The question is which biaxial strain in its plane gives ScBi2SbTe4Se2 (single layer) a mean nearest-neighbour distance of 2.911 Å, with a tolerance of 0.001 Å. Runs with MACE-MPA-0 in MACE settle it. The calculations cover only the settings 0, +1.5, +3 and +6 %.

We start the search at 0 %, which gives 2.903 Å. The value so far is too low. Since stretching a crystal usually moves its atoms apart, the next run moves to +3 %, which gives 2.917 Å.

A straight line through the two latest runs meets the target near +1.7 %. The closest setting on offer is +1.5 %. It returns 2.911 Å. This lies within the tolerance, and the search ends after three runs.